The goal is a maximum zone-centre phonon frequency without LO shift of 319.8 cm⁻¹, to within 6.0 cm⁻¹, among 11 crystals that contain selenium. Candidates are calculated one after another with optB88-vdW in CP2K 2026.2.

The mean atomic mass of each candidate, known beforehand, is listed below.

| candidate | mean atomic mass (u) |
|---|---|
| AlTlSeS (R3m) | 85.6 |
| HfWSe4 (Cm) | 113.0 |
| ReSeS (R3m) | 99.1 |
| TiMo3Se8 (P-6m2) | 80.6 |
| Ti3Te5Se (R3) | 95.6 |
| MoSeS (P-3m1) | 69.0 |
| GaSe (C2/m) | 74.3 |
| BiSbTeSe2 (R3m) | 123.3 |
| Hf3SeS5 (R3) | 86.1 |
| WMoSe4 (P-6m2) | 99.3 |
| ZnCdTeSe (R3m) | 96.1 |

Among crystals that contain selenium, a higher mean atomic mass has mostly gone with a lower maximum zone-centre phonon frequency without LO shift in earlier results, and the search uses this. TiMo3Se8 comes first and gives 327.6 cm⁻¹. Since that is too high, AlTlSeS, with a higher mean atomic mass of 85.6 u, is next. Result: 353.2 cm⁻¹. Against the rule of thumb, the value for AlTlSeS is further from the target. The mean atomic mass is clearly not the whole story. Since that is too high, Ti3Te5Se, with a higher mean atomic mass of 95.6 u, is next. Result: 258.9 cm⁻¹. The linear estimate is a mean atomic mass of about 89.1 u. Of the remaining candidates, Hf3SeS5 comes closest with 86.1 u, and it gives 322.5 cm⁻¹. This is the crystal that was looked for. Total: four runs.